**Search over biaxial strain in the (001) plane for the minimum direct gap of GaAs (zinc blende)**

Calculations with PBEsol in GPAW determine the biaxial strain in the (001) plane at which the minimum direct gap of GaAs (zinc blende) comes to 0.477 eV, within 0.020 eV. The available settings are limited to -3, -1.5, 0 and +1.5 %.

Starting at 0 % gives a value of 0.378 eV.

With the result too low and only one run so far, a second is made at -3 %: 0.483 eV.

This lies within the tolerance of the target, so the search ends.